### Searching crystals that contain boron for a wanted density

Among 11 crystals that contain boron, the one with a density of 2.7 g/cm³ is to be found, to within 0.3 g/cm³. The candidates are calculated one at a time in VASP with PBE.

Each candidate has a known mean atomic mass, and these values are listed in the following table.

```
candidate           structure  mean atomic mass (u)
YB3                      Pmma                  30.3
SiB2                    P-6m2                  16.6
AlGa2InB4P8                Cm                  35.8
ReB3                   P4/mmm                  54.7
PtReB                  P4/mmm                 130.7
B3Sb2As                  Imm2                  58.5
BaMg2B2                  Fmmm                  41.5
LiBH3        cubic perovskite                   4.2
BSe                    P2_1/c                  44.9
TiB4                    P-43m                  18.2
TiB4                     Cmmm                  18.2
```

From earlier results it is known that, for crystals that contain boron, the density is mostly higher when the mean atomic mass is higher. This rule, which is limited to crystals that contain boron, is followed here.

1. To begin with, the density of PtReB is calculated. It is 16.6 g/cm³.
2. A lower mean atomic mass should bring the value down, so TiB4 (P-43m) is chosen, with 18.2 u. Its result is 2.9 g/cm³.

Since the result is close enough to the target, 2.7 g/cm³, this crystal is taken as the answer.